Search over 10 crystals of three elements for a minimum direct gap of 1.79 eV, within 0.10 eV. Method: WC. Program: GPAW. One candidate per run.

From earlier calculations, the candidates have the following values of mean nearest-neighbour distance.

| candidate | structure | mean nearest-neighbour distance (Å) |
|---|---|---|
| AlB2N3 | Imm2 | 1.6137 |
| CsNbO3 | P4mm | 2.0978 |
| K2PdBr4 | P4/mmm | 2.7120 |
| TiInAu | half-Heusler | 2.7094 |
| SrMg2As2 | P-3m1 | 2.7716 |
| Al3Sb2As | I-4m2 | 2.5768 |
| CdPbS2 | R-3m | 2.7757 |
| YGaO3 | cubic perovskite | 2.0729 |
| AlGa3P4 | P-4m2 | 2.3709 |
| ZrSiO4 | F-43m | 1.6858 |

For crystals of three elements, earlier results indicate that the minimum direct gap is mostly smaller where the mean nearest-neighbour distance is larger. The search uses this to decide which candidate to try.

First candidate: TiInAu, with 0.76 eV.

This is too low. The next candidate is AlGa3P4, whose mean nearest-neighbour distance is smaller, at 2.3709 Å. It gives 1.53 eV.

Below the target. A smaller mean nearest-neighbour distance is needed, so CsNbO3 comes next, with 2.0978 Å. Its result is 2.64 eV.

The search ended without a match after three runs. The results so far and the search rule place the wanted mean nearest-neighbour distance between 2.0978 Å and 2.3709 Å. None of the untried candidates falls in that range. The closest result was that of AlGa3P4, with 1.53 eV.